Among 9 crystals of space group P2_1/c that contain sulfur, which reaches a volume per atom of 18.9 Å³ to within 0.5 Å³? Calculations with the unnamed code at the r2SCAN level, one crystal at a time, decide it.

Known values of the mean atomic mass for the candidates:

```
candidate  mean atomic mass (u)
SrSnS2                       68
TaInSe2S2                    86
ZrS2                         52
NbVS4                        45
Li2SO4                       16
BaSnS2                       80
Ag2SO3                       49
FeAsS                        54
HfS2                         81
```

Among crystals of space group P2_1/c that contain sulfur, a higher mean atomic mass has mostly gone with a larger volume per atom in earlier results. The choice follows this.

We start with BaSnS2, which gives 29.7 Å³.

Too high. Next is NbVS4, with the lower mean atomic mass of 45 u, giving 18.7 Å³.

That matches 18.9 Å³ within tolerance, and this crystal is the one looked for, found after two runs.